We now ask which of 11 crystals of space group P3m1 that contain germanium has a shear modulus of 51.10 GPa, within 3.00 GPa, calculating the shear modulus for one candidate at a time with PET-OMat-S in UPET 0.3.1.

Before starting, we list the mean nearest-neighbour distance of each candidate, which is known from earlier calculations.

| candidate | mean nearest-neighbour distance (Å) |
|---|---|
| Pt2Ir2SiGe | 2.477 |
| CaGeP2 | 2.423 |
| SiGePb2C4 | 2.028 |
| Ni2Ir2SiGe | 2.460 |
| Co2NiSiGe | 2.351 |
| Ge13Pb3 | 2.555 |
| Si7GeC8 | 1.902 |
| Si3Ge | 2.385 |
| Pd2Ir2SiGe | 2.480 |
| Si7Ge5 | 2.402 |
| Si3Ge4Pb | 2.470 |

Within crystals of space group P3m1 that contain germanium, earlier results show that a lower shear modulus is mostly found together with a larger mean nearest-neighbour distance, and we let this guide the choice. Beginning with Si7GeC8, we find a shear modulus of 178.37 GPa. As the last result is too high, we pick Ni2Ir2SiGe, whose mean nearest-neighbour distance of 2.460 Å is larger, and find 19.54 GPa. If we draw a straight line through the last two results, the target falls at a mean nearest-neighbour distance of roughly 2.349 Å. The closest remaining candidate is Co2NiSiGe, at 2.351 Å, which yields 67.67 GPa. A straight line through the last two results puts the target at a mean nearest-neighbour distance of about 2.389 Å. Of the crystals left, Si3Ge comes nearest, with 2.385 Å, and it gives 56.31 GPa. Since the result is too high, Si7Ge5 comes next. Its mean nearest-neighbour distance of 2.402 Å is larger. The calculation gives 52.10 GPa. The result lies close enough to the target of 51.10 GPa, and this crystal is therefore the one sought.